## Finding the strain along [11-20] under uniaxial stress that gives WTeS (P-6m2) a wanted volume per atom

At which strain along [11-20] under uniaxial stress does the volume per atom of WTeS (P-6m2) reach 21.37 Å³, within 0.02 Å³? We answer this with MACE-MPA-0+D3(BJ) calculations in MACE. Keep in mind that runs can be done at 0, +1.2, +2.4 and +3.6 % and nowhere in between.

The search begins at 0 %, which gives 21.04 Å³.

So far the result is too low. We know that stretching a crystal usually gives it more volume, so we move to +2.4 % and get 21.36 Å³. The result is within the tolerance, so no more runs are needed. The search took two runs.